**Finding a crystal of the desired ionisation energy among films that contain oxygen**

Among 14 films that contain oxygen, one was sought whose ionisation energy came to 2.428 eV, to within 0.200 eV. The candidates were calculated one by one with PBE, using Quantum ESPRESSO 7.5. All structures used here had first been relaxed with r2SCAN. Earlier calculations had already given the band gap for every candidate. These values are collected below.

| candidate | crystal structure | film | band gap (eV) |
|---|---|---|---|
| Cs2O(11-20) | R-3m | 6.2 Å | 0.79 |
| NaLaO2(11-20) | R-3m | 7.2 Å | 2.38 |
| SiO2(100) | P4_12_12 | 10.1 Å | 2.52 |
| HfSnO4(110) | I4_1md | 9.6 Å | 2.46 |
| NaNO2(100) | Imm2 | 8.9 Å | 2.25 |
| ZrSeO(100) | P4/nmm | 3.6 Å | 1.29 |
| Nb2O5(110) | C2/m | 11.0 Å | 2.40 |
| MgZnO2(11-20) | P-6m2 | 7.0 Å | 1.38 |
| In2O3(100) | C2/m | 17.4 Å | 0.81 |
| Sr2PdO3(001) | Immm | 19.1 Å | 0.20 |
| Y2O3(010) | Pccn | 6.1 Å | 2.75 |
| ZrO2(010) | P2_1/c | 10.4 Å | 1.96 |
| LaCuO2(11-20) | R-3m | 3.8 Å | 2.33 |
| ZrSiGe2O8(010) | Cmmm | 9.6 Å | 1.93 |

In choosing among the candidates, use was made of earlier results for films that contain oxygen: those with a larger band gap had mostly shown a higher ionisation energy. The first crystal calculated was ZrSeO(100). Its ionisation energy came out at 5.628 eV. As the value was above the target, Cs2O(11-20) was calculated next, having a smaller band gap, 0.79 eV. It gave 2.356 eV. This crystal matched the target, and the search was complete after two runs.